This page tracks a search: what biaxial strain in the (0001) plane brings the strain normal to the plane of TiSe2 (CdI2 type) to 0.59 %, to within 0.10 %? The calculations use rev-vdW-DF2 in VASP. We can run the calculations only at -2, -1, +1 and +2 %.

At +1 %, the first calculation yields -0.52 %. So far the result is too low. We know that a crystal that is stretched in a plane usually gets thinner across it, so the next run uses -2 % and gives 1.39 %. The linear estimate from the last two runs points to about -0.7 %, so we run the nearest setting, -1 %, and get 0.61 %. That is within the tolerance, so no further runs are needed.